Goal: find the biaxial strain in the (0001) plane at which the band gap of MgBr2 (CdI2 type) equals 4.27 eV to within 0.01 eV. Method: PBE+D3(BJ) calculations in VASP. For this question, the set of allowed settings is fixed: -1, -0.5, 0, +0.5 and +1 %.

We start at 0 %. The result is 4.38 eV.

This is too high. One run does not show which direction to go, so a second run is made at -1 %. It gives 4.52 eV.

The linear estimate from the last two runs is about +0.79 %. At +1 %, the nearest available setting, the result is 4.24 eV.

Between 0 % and +1 % the result passes the target. The run at +0.5 %, inside this range, gives 4.31 eV.

No available setting meets the tolerance. The settings +0.5 % and +1 % are neighbours, and the target of 4.27 eV falls between their results. Of these, +1 % comes closest, with 4.24 eV. Linear interpolation between them places the target at about +0.79 %.